**Finding the share of Se replaced by Te that gives PtSeS (single layer) the wanted lattice parameter a**

At which share of Se replaced by Te does the lattice parameter a of PtSeS (single layer) reach 3.7772 Å, within 0.0090 Å? We answer this with calculations using PET-OMat-S in UPET. The available settings are 0, 25, 50, 75 and 100 %, and runs can only be done at these values.

At 0 %, the first calculation gives 3.6618 Å. Here is what we know so far: the first run used the end of the range, and its value is too low. The remaining settings all lie on one side of it. Trying 25 % next, we get 3.6949 Å. Good direction, but not enough. We try 50 %, further on, which gives 3.7351 Å. A linear estimate based on the last two runs points to about 76 %. At 75 %, the nearest available setting, the result is 3.7820 Å. This result is within the tolerance, and we are done after four runs.

The table below lists every run described above, in the order in which it was made.

| share replaced (%) | a (Å) |
|---|---|
| 0 | 3.6618 |
| 25 | 3.6949 |
| 50 | 3.7351 |
| 75 | 3.7820 |